This section seeks, among 9 crystals of two elements, a crystal whose band gap equals 3.285 eV to within 0.050 eV, with each candidate calculated in turn using r2SCANh as implemented in VASP 6.6.1. Structural relaxation had been performed earlier with r2SCAN+D3(BJ), and the resulting crystal structures were used as they were. The mean atomic mass of each candidate is already known and is listed in the table below.

```json
[
  {"candidate": "WSe2", "structure": "P6_3/mmc", "mean atomic mass (u)": 113.93},
  {"candidate": "Sb2Se3", "structure": "R-3m", "mean atomic mass (u)": 96.09},
  {"candidate": "RuO4", "structure": "C2/c", "mean atomic mass (u)": 33.01},
  {"candidate": "InS", "structure": "P-6m2", "mean atomic mass (u)": 73.44},
  {"candidate": "As2Te3", "structure": "Pnma", "mean atomic mass (u)": 106.53},
  {"candidate": "InTe", "structure": "R3m", "mean atomic mass (u)": 121.21},
  {"candidate": "InTe", "structure": "P-6m2", "mean atomic mass (u)": 121.21},
  {"candidate": "InSe", "structure": "P-6m2", "mean atomic mass (u)": 96.90},
  {"candidate": "Sb2Te3", "structure": "R-3m", "mean atomic mass (u)": 125.26}
]
```

For crystals of two elements, earlier results indicate that a higher mean atomic mass mostly comes with a smaller band gap. This relation is used to direct the search. Starting with WSe2, the calculation gives a band gap of 1.527 eV. With the value too low, the next choice is RuO4, which has a lower mean atomic mass of 33.01 u and gives 3.285 eV. This crystal is therefore the one that was sought, and the search ends here.